Biaxial strain in the (0001) plane and the minimum direct gap of Al2SbAs (R3m)

At which biaxial strain in the (0001) plane does the minimum direct gap of Al2SbAs (R3m) reach 0.431 eV, within 0.007 eV? Calculations with PW91 in Quantum ESPRESSO answer this. The crystal structures had been relaxed with PBE before these calculations. The calculations can be done at -1.5, -0.75, 0, +0.75 and +1.5 % only.

First, a run at 0 %. It gives 0.370 eV. The value is too low. A single run gives no direction, so we try +0.75 %. The result is 0.334 eV.

By a linear estimate from the last two runs, the target lies near −1.27 %. The closest setting is −1.5 %. Its result is 0.432 eV. This meets the target of 0.431 eV within the tolerance. The search ends after three runs.

The table shows the full set of runs in their original order.

| strain (%) | minimum direct gap (eV) |
|---|---|
| 0 | 0.370 |
| 0.75 | 0.334 |
| −1.5 | 0.432 |